Share of Se replaced by S and the lattice parameter a of ZrHf2Se6 (single layer)

For ZrHf2Se6 (single layer), the question was at which share of Se replaced by S its lattice parameter a would equal 6.3703 Å, within 0.0060 Å. It was answered with SevenNet-l3i5 calculations run in SevenNet. Runs were possible only at 0, 33.3, 50, 83.3 and 100 %.

The first run, at 100 %, gave 6.3525 Å. Because the first run had already used an extreme setting and its value was too low, the search could only move in one direction. The next run used 83.3 %, which gave 6.3846 Å. Since 83.3 % and 100 % are neighbouring settings and their results enclosed 6.3703 Å, no further runs were possible. Neither was within the tolerance. The closest value, 6.3846 Å, came from 83.3 %, and a straight line between the two results reached the target at about 91 %.